Zn2AgBO4 (I-42m): finding the thickness of a film with (100) faces that gives the wanted band gap

Here we look for a thickness of a film with (100) faces that brings the band gap of Zn2AgBO4 (I-42m) to 0.622 eV. The tolerance is 0.010 eV. The runs use LDA in GPAW 26.7.0. The crystal structures were relaxed beforehand with a different method, r2SCAN. The calculations can be done at 4.7, 7.1, 9.5 and 11.8 Å. No other settings are available.

Our first setting is 4.7 Å. It gives 1.092 eV.

The first run sat at one end of the settings, and the value was too high. There is nowhere to go but the other way. So the next run uses 7.1 Å, which gives 0.696 eV.

The value moved toward the target, but not all the way. The next setting is 9.5 Å, further on. There we get 0.657 eV.

We moved in the right direction but fell short. So we go on to 11.8 Å. It gives 0.628 eV.

That falls within the tolerance. We are done after four runs.

The table below lists all of these runs, in the order they were made.

```
thickness (Å)  band gap (eV)
4.7                    1.092
7.1                    0.696
9.5                    0.657
11.8                   0.628
```